For NiB (Cmcm), the Fermi velocity is to be brought to 5.04 ×10⁵ m/s, within 0.01 ×10⁵ m/s, by choice of pressure. Each run is a calculation with LDA in VASP 6.6.1. The calculations are restricted to the settings 0, 3, 6, 9 and 12 GPa.

The search begins at 0 GPa, where the value is 4.89 ×10⁵ m/s.

The first run used a setting at one end of the range, and its value was too low. Only settings on one side remain, so the next run uses 3 GPa. It gives 4.94 ×10⁵ m/s.

A straight line through the last two runs reaches the target at about 9.0 GPa. The nearest available setting is 9 GPa, which gives 5.04 ×10⁵ m/s.

This meets the target 5.04 ×10⁵ m/s within the tolerance. The search ends, having taken three runs.

For reference, the runs are tabulated here in the order in which they were carried out.

```
pressure (GPa)  mean Fermi velocity (×10⁵ m/s)
0                                         4.89
3                                         4.94
9                                         5.04
```